The task here is to find the biaxial strain in the (001) plane that brings the mean nearest-neighbour distance of WSi2 (I4/mmm) to 2.5726 Å, with a tolerance of 0.0010 Å. The answer comes from calculations with revTPSS using VASP. Calculations are available only at the following settings: 0, +1, +2 and +3 %.

We start at 0 % and obtain 2.5998 Å. Since the first run already sat at one end of the range of settings and its value was too high, the remaining candidates all lie on one side of it. Of these, +2 % comes next, and it gives 2.5812 Å. Taking the last two runs and joining them with a straight line, we expect the target at roughly +2.9 %. The closest available setting, +3 %, gives 2.5723 Å. At +3 % we obtain 2.5723 Å, which meets the target. In total the search needed three runs.